## Finding the biaxial strain in the (001) plane at which Si2Ge (I-4m2) reaches a target volume per atom

Here is how I found the biaxial strain in the (001) plane at which Si2Ge (I-4m2) has a volume per atom of 20.69 Å³, to within 0.03 Å³. All runs were done with PBEsol in VASP. Runs are possible only at -1, -0.5, 0, +0.5 and +1 %, so that is the set of settings to choose from.

The first setting was 0 %, with a result of 20.84 Å³. The value so far was too high, and since stretching a crystal usually gives it more volume, the next setting had to lie on the side that corrects this. I chose -1 %, which gave 20.57 Å³. Drawing a straight line through the last two results puts the target at roughly -0.56 %. The closest setting I could use was -0.5 %, and there the result was 20.70 Å³. Since this lies within the tolerance, the search was complete after three runs.